**Exercise: screening crystals of space group P-3m1 by transverse speed of sound**

The task is to find, among 9 crystals of space group P-3m1, one whose transverse speed of sound is 3.48 km/s to within 0.08 km/s. Each candidate is calculated in turn with PET-MAD-S 1.6 in UPET.

From earlier calculations we already know the mean nearest-neighbour distance of every candidate. These values are collected in the following table.

```
candidate,mean nearest-neighbour distance (Å)
LiLaCu2P2,2.51
MgCd2Ag3,2.87
CaCd2As2,2.78
Nb4Si2CN,2.32
HfW2MoN4,2.20
CuAuSn2,2.68
HfMoN2,2.24
Be2CdN2,1.91
Al2GaInSe6,2.53
```

Among crystals of space group P-3m1, a larger mean nearest-neighbour distance mostly goes with a lower transverse speed of sound, according to earlier results. This helps us choose the next candidate.

1. Starting with Nb4Si2CN, we find a transverse speed of sound of 3.93 km/s.
2. Too high. We therefore choose Al2GaInSe6, whose mean nearest-neighbour distance is larger (2.53 Å), and find 1.85 km/s.
3. This is too low, so we turn to a crystal with a smaller mean nearest-neighbour distance: LiLaCu2P2, with 2.51 Å. It gives 2.83 km/s.

After three runs, the search ends without finding the crystal. The rule we followed and the values already computed point to a mean nearest-neighbour distance somewhere between 2.32 Å and 2.51 Å. None of the remaining candidates lies in that window. Of all the results, that of Nb4Si2CN came closest, at 3.93 km/s.